**Screening crystals of space group Pm for a given mean nearest-neighbour distance**

The task is to find a mean nearest-neighbour distance of 2.9321 Å, within 0.0200 Å, among 12 crystals of space group Pm. Candidates are calculated one at a time using PBE+D3(BJ) in VASP.

We start from the mean atomic mass of each candidate, already available and shown below.

```
candidate      mean atomic mass (u)
ReWS4                            83
Bi3SbTe3Se3                     137
ZnCd2SnO4                        59
Pt4Te2Se3S3                     114
HfSnTe2Se2                      118
Nb2Re2TeSe7                     103
Bi4Sb4Te5Se6S                   123
GaSbTeSe2                        95
NbSnSe3S                         80
NbMo3Se4S4                       69
W3SnSe2S6                        85
TiMoS4                           45
```

For crystals of space group Pm, earlier results link a higher mean atomic mass to a larger mean nearest-neighbour distance in most cases. Candidates are picked with this in mind. The calculation for ReWS4, the first candidate, yields a mean nearest-neighbour distance of 2.3912 Å. To raise the value, the next candidate has a higher mean atomic mass. This is Bi3SbTe3Se3 at 137 u, giving 2.9401 Å. With this, the crystal that was looked for is found.